This section reports on a search among 11 crystals of space group Pmn2_1 for one with a density of states near the Fermi level of 0.515 states/eV per atom, with a tolerance of 0.020 states/eV per atom. Each candidate is calculated in turn with LDA (VWN) in FLEUR. The structures used here were relaxed beforehand with PBEsol.

The search can draw on the mean atomic mass, which is known for each candidate and listed below.

| candidate | mean atomic mass (u) |
|---|---|
| CoPdGe2 | 77.65 |
| CoPtSi2 | 77.55 |
| PtIrSiGe | 122.00 |
| WMoC | 97.27 |
| ScTaAl2 | 69.97 |
| Mn2GeB | 48.33 |
| PdPtGe2 | 111.69 |
| TiPtSi2 | 74.78 |
| PtIrSi2 | 110.87 |
| VWC | 82.26 |
| NiPdGe2 | 77.59 |

For crystals of space group Pmn2_1, a higher mean atomic mass has mostly been accompanied by a lower density of states near the Fermi level in earlier results. This relation is used to direct the search. The search started from PdPtGe2, for which the calculated density of states near the Fermi level is 0.284 states/eV per atom. Since the value falls short of the target, the next candidate was chosen with a lower mean atomic mass. This is VWC, at 82.26 u, and the result was 0.513 states/eV per atom. This crystal is therefore the one sought, and the search is concluded after two runs.